Which of the 9 crystals of space group P-6m2 that contain phosphorus reaches a net spin moment per atom of 0.542 μB, within 0.050 μB, follows from calculations with PBE in VASP 6.6.1, run for one candidate at a time. For each candidate, the volume per atom is already known from earlier calculations:

```
candidate   volume per atom (Å³)
Cr2AsP                     14.93
Cr2SbP                     16.74
LiCo6P4                    11.19
ScCo6P4                    11.46
LiCr3Fe3P4                 11.84
Cr2BiP                     18.34
LiFe6P4                    11.34
HfMn6SiP3                  12.39
Mn4AsP3                    13.59
```

Among crystals of space group P-6m2 that contain phosphorus, a larger volume per atom mostly goes with a larger net spin moment per atom, according to earlier results. The search uses this to choose candidates.

Mn4AsP3 comes first and gives 1.071 μB.

The result exceeds the target. The search moves to a smaller volume per atom and takes LiCo6P4 (11.19 Å³), which gives 0.000 μB.

By a linear estimate, the target corresponds to a volume per atom of about 12.40 Å³. Of the candidates left, HfMn6SiP3 with 12.39 Å³ comes closest and returns 0.712 μB.

A straight line through the last two results puts the target at a volume per atom of about 12.10 Å³. Among the remaining candidates, LiCr3Fe3P4 comes nearest (11.84 Å³) and gives 0.535 μB.

This crystal is the one the search looks for, so the search stops here.